At which biaxial strain in the (110) plane does the mean nearest-neighbour distance of NiSi2 (fluorite) come to 2.3443 Å, within 0.0020 Å? I answered this with PBE calculations in VASP 6.6.1. The available settings are -2.4, -1.6, -0.8 and 0 %. No runs are possible between or beyond these values.

My first run was at −2.4 %. It gave 2.3191 Å. At this point the result was too low. It is known that stretching a crystal usually moves its atoms apart, and that told me which side to search on. The next setting was −1.6 %, with a result of 2.3322 Å. Drawing a straight line through the last two results, I expected the target near −0.86 %. The closest setting I could use was −0.8 %, which gave 2.3450 Å. Since this lies within the tolerance, no further runs were needed. The search took three runs in total.